**Locating a crystal of a given shear modulus among crystals that contain aluminium**

Which of 14 crystals that contain aluminium reaches a shear modulus of 12.1 GPa within 3.0 GPa? We answer this by calculating each candidate in turn with MACE-MPA-0 in MACE 0.3.16. From earlier calculations, the formation energy of each candidate is known:

| candidate | formation energy (eV/atom) |
|---|---|
| Zn3Al6In (P1) | 0.0793 |
| AlGaBP3 (P3m1) | -0.2145 |
| Ti4TaAl9Mo2 (Pmmm) | -0.3361 |
| Nb4Al3C6 (P6_3/mmc) | -0.3710 |
| AlGa3SbP3 (P3m1) | -0.3177 |
| AlGa2InO6 (R3) | -2.1788 |
| AlGa7P6N2 (R3m) | -0.3619 |
| Al5InP4N2 (Pm) | -0.6011 |
| YSc2Al2As5 (R3m) | -0.8390 |
| Al2Ni3Cu (P4/mmm) | -0.4574 |
| Al2Co9Ge (P4/mmm) | -0.1403 |
| Al3InAg2 (Fmm2) | 0.0571 |
| Al4Ni2PtIr (Pmm2) | -0.7857 |
| Al3NiIrRu (P3m1) | -0.7724 |

Earlier work on crystals that contain aluminium shows the shear modulus mostly falling as the formation energy rises, so candidates with a higher formation energy are expected to have a lower shear modulus.

The search starts with Al3NiIrRu and yields 90.6 GPa.

Since the value lies above the target, we choose a higher formation energy and calculate Zn3Al6In (0.0793 eV/atom), which gives 11.7 GPa.

The search therefore ends with this crystal after two runs.